Which of 11 crystals of the WC type has a volume per atom of 15.29 Å³, within 0.50 Å³? The volume per atom is calculated with r2SCAN+D3(BJ) in GPAW, one candidate at a time.

Known values of the mean atomic mass for the candidates are as follows.

| candidate | mean atomic mass (u) |
|---|---|
| ZnCd | 88.9 |
| AlAg | 67.4 |
| BN | 12.4 |
| AlP | 29.0 |
| AlN | 20.5 |
| ZnHg | 133.0 |
| SiC | 20.0 |
| GeC | 42.3 |
| CdS | 72.2 |
| CdSe | 95.7 |
| ZnAl | 46.2 |

For crystals of the WC type, previous results indicate that the volume per atom is mostly larger where the mean atomic mass is higher. Candidates are chosen accordingly.

The calculation for AlN, the first candidate, gives a volume per atom of 8.74 Å³. As the value is below the target, AlAg is tried next, having a higher mean atomic mass (67.4 u). It yields 16.12 Å³. The value lies above the target. The next candidate has a lower mean atomic mass: ZnAl, at 46.2 u, which gives 15.12 Å³. ZnAl meets the target with 15.12 Å³, after three runs.